# Selection of a crystal with a target longitudinal speed of sound from crystals that contain antimony

This section describes a search among 11 crystals that contain antimony for a longitudinal speed of sound of 4.95 km/s, with a tolerance of 0.09 km/s. Calculations are performed with PET-MAD-S 1.6+D3(BJ) in UPET 0.3.1, one candidate at a time. Values of volume per atom from earlier calculations are given for each candidate in the following table.

| candidate | volume per atom (Å³) |
|---|---|
| Sc2In2Sb3F3 (C2) | 24.89 |
| Ga2In2Sb2AsP (P1) | 27.22 |
| In6SbAsP4 (Cm) | 27.12 |
| SrCa2SbN (P4/mmm) | 24.09 |
| In6Sb2As3P (Pmm2) | 29.52 |
| CsHgSb (P6_3/mmc) | 39.71 |
| V2AuSbO7 (C2) | 14.28 |
| Ga4SbAs2P (Cm) | 23.19 |
| Ga5Sb2P3 (R3m) | 23.13 |
| Ga2In2SbAsP2 (Pm) | 25.20 |
| AgSbO3 (Fd-3m) | 13.55 |

For crystals that contain antimony, it is known from earlier results that a larger volume per atom is mostly accompanied by a lower longitudinal speed of sound. This trend is used to select the next candidate.

The first candidate is Sc2In2Sb3F3, for which a longitudinal speed of sound of 3.29 km/s is obtained. The last result falls short of the target. A candidate with a smaller volume per atom is therefore calculated: AgSbO3 (13.55 Å³), which yields 5.89 km/s. A larger volume per atom is sought in the next candidate because the last result lies above the target. This leads to Ga5Sb2P3, with 23.13 Å³, which gives 4.93 km/s. The target is thereby met within the tolerance, and this crystal is taken as the one looked for.